# The density of YN (rock salt) and the strain along [001] under uniaxial stress needed to reach a given value

Using LDA in ABINIT, we search for the strain along [001] under uniaxial stress at which the density of YN (rock salt) equals 6.03 g/cm³ to within 0.01 g/cm³. We should keep in mind that runs are possible only at -1, 0, +1 and +2 %.

Starting at 0 %, we obtain 6.10 g/cm³. To correct a value that is too high, we use the fact that stretching a crystal usually lowers its density. It points to +2 % as the next setting, for which we find 6.03 g/cm³. This meets the target of 6.03 g/cm³ within the tolerance, which brings the search to an end.